Problem: at which biaxial strain in the (0001) plane does the longitudinal speed of sound of GeC (R-3m) reach 7.379 km/s, within 0.020 km/s? Calculations with PBEsol in Quantum ESPRESSO answer this. Admissible settings: -2.4, -1.2, 0, +1.2 and +2.4 %. No intermediate values can be computed.

First run: 0 %, result 7.711 km/s. The value lies above the target. With only one run, the direction is unknown, so -2.4 % is tried next. It yields 7.867 km/s. Moving away from the target. Reversing to +1.2 % yields 7.556 km/s. From the last two runs, a straight line puts the target near +3.2 %. Taking the closest setting, +2.4 %, gives 7.389 km/s. The deviation from the target 7.379 km/s is within the tolerance. The search ends here.